I wanted to find the strain along [010] under uniaxial stress at which ZnSnO3 (C2/m) has a volume per atom of 12.20 Å³ (tolerance 0.01 Å³), so I ran the unnamed code with r2SCAN at several settings. Any run I do has to be at one of 0, +1.2, +2.4 and +3.6 %, as no other settings are possible.

At +1.2 %, the first result was 12.25 Å³.

The value so far was too high. Since stretching a crystal usually gives it more volume, I knew which side to go to, and the next run at 0 % gave 12.20 Å³. Close enough to the target, so I stopped here.